Among 11 crystals of three elements, a crystal with a minimum direct gap of 1.75 eV, within 0.10 eV, is sought. Candidates are calculated one after the other with PBEsol0 in VASP 6.6.1. Relaxation of the crystal structures was carried out earlier with PBEsol.

Known values of the mean atomic mass are available for every candidate, as listed here.

```json
[
  {"candidate": "Cu8SO3 (P-42m)", "mean atomic mass (u)": 49.04},
  {"candidate": "GaIn2As3 (P3m1)", "mean atomic mass (u)": 87.35},
  {"candidate": "Ga4InAs5 (I-4)", "mean atomic mass (u)": 76.83},
  {"candidate": "TiNiSn (half-Heusler)", "mean atomic mass (u)": 75.09},
  {"candidate": "Al2SbAs (P3m1)", "mean atomic mass (u)": 62.66},
  {"candidate": "BaPbO3 (Imma)", "mean atomic mass (u)": 78.51},
  {"candidate": "BaTiO3 (R3m)", "mean atomic mass (u)": 46.64},
  {"candidate": "TiGeO4 (Cmmm)", "mean atomic mass (u)": 30.75},
  {"candidate": "HfGeO4 (Cmmm)", "mean atomic mass (u)": 52.52},
  {"candidate": "GeSiC2 (P-4m2)", "mean atomic mass (u)": 31.18},
  {"candidate": "ZnBe3Se4 (R3m)", "mean atomic mass (u)": 51.04}
]
```

For crystals of three elements, it is known from earlier results that a higher mean atomic mass mostly goes with a smaller minimum direct gap. Candidates are chosen with this in mind. A first calculation was made for GeSiC2, giving 3.28 eV. Since the result was too high, HfGeO4 was chosen next for its higher mean atomic mass of 52.52 u. A value of 4.01 eV was obtained. The result for HfGeO4 moved away from the target, against the rule of thumb, so the mean atomic mass is evidently not all that counts. The search was continued. Since the result was too high, BaPbO3 was chosen next for its higher mean atomic mass of 78.51 u. A value of 1.29 eV was obtained. From a straight line through the last two points, the target is expected at a mean atomic mass of about 74.11 u. The run was made for TiNiSn, whose mean atomic mass of 75.09 u is closest, giving 2.26 eV. A straight line through the last two results puts the target at a mean atomic mass of about 76.89 u. Of the remaining candidates, Ga4InAs5 comes nearest (76.83 u), and it gave 1.69 eV. This crystal is therefore taken to be the one sought, and the search is concluded after five runs.